**Setting the volume per atom of SiH9C3Cl (P2_1/m) by means of pressure**

The volume per atom of SiH9C3Cl (P2_1/m) depends on the pressure. The aim is a value of 9.8 Å³, within 0.1 Å³. The runs use r2SCAN+rVV10 in the unnamed code. Calculations are available only at 0, 0.5, 1 and 1.5 GPa.

At 0 GPa, the first run gives 10.8 Å³.

A result that is too high calls for a change of setting. The change is chosen because pressure lowers the volume per atom. 0.5 GPa is taken next. It yields 10.2 Å³.

The last two runs define a straight line. It meets the target at about 0.83 GPa. The next run is at 1 GPa, the nearest available setting, and gives 9.8 Å³.

The target of 9.8 Å³ is reached within the tolerance. The search ends after three runs.